At what share of C replaced by Si does the lattice parameter a of C (diamond) equal 3.5057 Å to within 0.0900 Å? This is determined by Tersoff calculations in LAMMPS. The set of permitted settings is restricted to 0, 62.5, 87.5 and 100 %.

Starting at 100 %, the result is 5.4289 Å. An extreme setting was used first and gave a value above the target. The search is thus confined to the settings on the opposite side, of which 62.5 % is taken next. It yields 4.6566 Å. The linear estimate based on the last two runs is 7 %. At 0 %, the nearest setting available, the result is 3.5657 Å. The tolerance is met, and no further runs are needed. The search took three runs.